**Adjusting thickness of a film with (11-20) faces to reach a target mean nearest-neighbour distance in NbN (WC type)**

This section finds the thickness of a film with (11-20) faces at which the mean nearest-neighbour distance of NbN (WC type) comes to 2.1029 Å, within 0.0010 Å, using calculations with PBEsol in Quantum ESPRESSO. Calculations are available only at 4.4, 5.9, 7.4 and 8.8 Å.

The calculation at 7.4 Å, the first in the series, gives 2.1303 Å. The result lies above the target. Since one run cannot show the direction, a second one is made at 8.8 Å. It yields 2.1418 Å. The last step went the wrong way, so the next run is at 5.9 Å, on the other side. It gives 2.1029 Å. The target is reached within the tolerance, and the search finishes here.

For reference, the runs are summarized below in the order in which they were performed.

| thickness (Å) | mean nearest-neighbour distance (Å) |
|---|---|
| 7.4 | 2.1303 |
| 8.8 | 2.1418 |
| 5.9 | 2.1029 |